The aim here is to find the biaxial strain in the (001) plane at which the mean nearest-neighbour distance of NiPdSiGe (Pm) reaches 2.399 Å within 0.001 Å, using PBE calculations in VASP 6.6.1. Runs are available at 0, +1.5, +3 and +4.5 % and at no other settings, which means the setting in question can only be one of these.

A first calculation at 0 % yields 2.388 Å. It is known that stretching a crystal usually moves its atoms apart. With the current value too low, this pointed the search toward +1.5 %, and the run there gave 2.394 Å. Drawing a straight line through the two most recent points puts the target at roughly +2.7 %, and the run at +3 %, the nearest available setting, yields 2.397 Å. A linear estimate from the last two results places the target near +4.0 %. The closest setting available is +4.5 %, where the value is 2.399 Å. The result is within the tolerance of the target, which concludes the search.